### Which of the crystals that contain silicon has the wanted effective hole mass

The task is to find which of 11 crystals that contain silicon has an effective hole mass of 1.393 mₑ, within 0.060 mₑ. The effective hole mass is calculated for one candidate at a time, with PBEsol in VASP 6.6.1. All structures had been relaxed with PBE before the properties were calculated with a different method.

We begin from the band gaps obtained in earlier calculations, shown for each candidate in the table that follows.

```
candidate,structure,band gap (eV)
Ti3Si3N8,P-6,1.841
HfSi5C6,P3m1,1.010
Zr3Si3N8,C2,1.571
HfSi2SnO8,I-4m2,2.531
Si3N4,P31c,4.511
Na4SiGeS6,Cm,2.275
TiSiO4,Cmmm,1.009
Lu2Si2O7,C2/m,4.582
Mg4SiGe3N8,P1,2.872
Si2SnC3,Cm,0.827
Mg2SiGeN4,Pc,3.182
```

To decide which candidate to try, we rely on earlier results for crystals that contain silicon, in which those with a larger band gap mostly also have a larger effective hole mass. Beginning with Mg4SiGe3N8, we find an effective hole mass of 1.808 mₑ. That is too high, so the next candidate should have a smaller band gap: Ti3Si3N8, with 1.841 eV, which gives 1.732 mₑ. Since the result is above the target, we turn to a crystal with a smaller band gap, namely HfSi5C6 (1.010 eV). It gives 0.764 mₑ. On a straight line through the last two points, the target corresponds to a band gap of about 1.550 eV. We therefore take Zr3Si3N8, whose band gap of 1.571 eV is the closest left, and obtain 1.387 mₑ. This is the crystal we were looking for, so the search ends here after four runs.